We look for a crystal with an effective electron mass of 0.08 mₑ, within 0.02 mₑ, among 11 crystals of three elements. Candidates are calculated one at a time with PW91, using SIESTA 5.4.2. Previous calculations provide the band gap for all candidates, summarised here.

| candidate | structure | band gap (eV) |
|---|---|---|
| SiSn3O8 | Cmmm | 0.42 |
| Ga2InN3 | Cm | 0.51 |
| Na3BrO | Pm-3m | 1.98 |
| Pb2SO5 | C2/m | 2.95 |
| CsSbF6 | R-3 | 4.42 |
| Na3LiI4 | P-43m | 4.02 |
| Rb2HgF4 | I4/mmm | 2.24 |
| KIO4 | I4_1/a | 1.83 |
| AlGa2N3 | P3m1 | 2.22 |
| Mg3CdO4 | Cm | 1.78 |
| Cs5RbBr6 | P2/m | 4.37 |

The selection is guided by a trend seen in earlier results for crystals of three elements: a larger band gap mostly comes with a larger effective electron mass.

1. First, Mg3CdO4 is calculated, giving 0.27 mₑ.
2. That is too high. A candidate with a smaller band gap is needed, so Ga2InN3 (0.51 eV) comes next and gives 0.07 mₑ.

This crystal meets the requirement, and the search ends here.